Which of 11 crystals of space group R32 comes to a density of 9.5 g/cm³, within 0.3 g/cm³, was determined through successive PBE calculations in SIESTA 5.4.2, one candidate per run. The candidates are listed below together with their known mean atomic masses.

| candidate | mean atomic mass (u) |
|---|---|
| Ca2SiCO6 | 21.62 |
| AlAu5 | 168.64 |
| SrLaSn2O6 | 55.99 |
| Zn5In | 73.62 |
| SrSc2SnO6 | 39.22 |
| Sc4S3O3 | 32.40 |
| BaLaSn2O6 | 60.97 |
| Ta2InCuO6 | 63.63 |
| CdSnO3 | 55.82 |
| Mg5Au | 53.08 |
| Ti3Al2W3 | 93.64 |

For crystals of space group R32, earlier calculations indicate that the density is mostly higher where the mean atomic mass is higher. The search made use of this.

The initial candidate, AlAu5, has a calculated density of 15.8 g/cm³.

The value being too high, the search turns to Zn5In, which has a lower mean atomic mass (73.62 u). Its calculated value is 7.2 g/cm³.

A straight line through the last two results puts the target at a mean atomic mass of about 99.03 u. Of the remaining candidates, Ti3Al2W3 comes closest with 93.64 u, and it gives 9.7 g/cm³.

Its result meets the target of 9.5 g/cm³ within the tolerance, which identifies it as the crystal sought.